**Picking one of the crystals of four elements by its transverse speed of sound**

Our task is to find a crystal. It should have a transverse speed of sound of 3.340 km/s, within 0.080 km/s. The candidates are 15 crystals of four elements, and we calculate them one by one with MACE-MPA-0 in MACE. Here is a table of the mean nearest-neighbour distance for all candidates. The values come from earlier calculations.

```
candidate	structure	mean nearest-neighbour distance (Å)
BaGe2PbO6	Fm-3m	2.1381
Mg2ZnCdSe4	I-42m	2.5507
GeSnTeS	R3m	2.7995
Na10In2Se7S	Pm	2.7510
CrMo3C2N2	P-3m1	2.1185
LaMg2SbO6	R-3	2.0693
AlGa5As2P4	Cm	2.3911
BaSrCuO3	C2/m	2.1980
PtIrSiGe	Pmn2_1	2.4626
Co2NiPdSi8	C2/m	2.3285
LuYSi2O7	C2/c	1.7500
Sr2HfNbO6	P4/mmm	2.2230
Li2TaBiN4	C2/m	2.1569
Ga5Sb2AsN2	C2	2.1870
ZrHfNi8As4	Cmmm	2.4274
```

Here is a useful pattern from earlier results. Among crystals of four elements, the transverse speed of sound is mostly lower when the mean nearest-neighbour distance is larger. This guides the search. The search starts at ZrHfNi8As4. There the transverse speed of sound is 2.566 km/s. The result is below what we want. We turn to Li2TaBiN4, which has a smaller mean nearest-neighbour distance of 2.1569 Å. Its calculation gives 2.619 km/s. The value lies below the target. The next candidate should have a smaller mean nearest-neighbour distance. LaMg2SbO6 has 2.0693 Å, and it gives 3.820 km/s. By a straight line through the last two points, the target lies near 2.1043 Å in mean nearest-neighbour distance. CrMo3C2N2 (2.1185 Å) is nearest and gives 4.378 km/s. This step did not help. The result for CrMo3C2N2 went the wrong way. The mean nearest-neighbour distance is only a rough guide. So we keep searching. Because the last value is too high, BaGe2PbO6 is chosen next for its larger mean nearest-neighbour distance of 2.1381 Å, yielding 3.385 km/s. So this crystal matches the target of 3.340 km/s. We can stop the search now.